KAlSiO4 (P31c): the biaxial strain in the (0001) plane at which a target band gap is reached

Sought is the biaxial strain in the (0001) plane at which KAlSiO4 (P31c) has a band gap of 4.79 eV (within 0.01 eV). Calculations with AM05 in SIESTA are used for this. No settings other than -3, -2, -1 and 0 % are accessible for the runs.

At -3 %, a value of 4.86 eV is found in the first run.
Too high a value was returned by the first run, made at an extreme setting. This left settings on a single side, of which -2 % was taken next. It gave 4.79 eV.
With this, the target of 4.79 eV is met within the tolerance, and the search is ended.